This section determines, by PBEsol calculations in GPAW 26.7.0, the shear strain between [100] and [001] that brings the minimum direct gap of Ba2TaAlO6 (P4/mmm) to 1.219 eV within 0.006 eV. Crystal structures were relaxed beforehand with r2SCAN. The set of permitted settings is restricted to 0, +1.8, +3.6 and +5.4 %.

At +1.8 % the calculation yields 1.261 eV. The value is above the target. To find which way the setting must move, a second run is made at 0 %, which gives 1.282 eV. Assuming a straight line through the last two results, the target lies near +5.4 %. The run is made at the closest available setting, +5.4 %, and gives 1.162 eV. From the last two runs a linear estimate gives about +2.8 %, so the next run is at +3.6 %, the nearest setting to it. It returns 1.218 eV. The result lies within the tolerance, so the search ends here.